Target: a mean nearest-neighbour distance of 2.068 Å for Si2GeC (Cm), within 0.001 Å. Calculations with PET-OMat-S in UPET search over biaxial strain in the (001) plane. Only the settings -1.5, -0.75, 0, +0.75 and +1.5 % are available for runs.

At 0 %, the result is 2.070 Å. So far the result is too high, and stretching a crystal usually moves its atoms apart. The search therefore moves to -0.75 %: 2.065 Å. The target of 2.068 Å lies between the results for -0.75 % and 0 %, the two neighbouring settings, and is matched by neither within tolerance, so no setting is found. 0 % is closest, with 2.070 Å. A linear estimate between them gives about -0.30 %.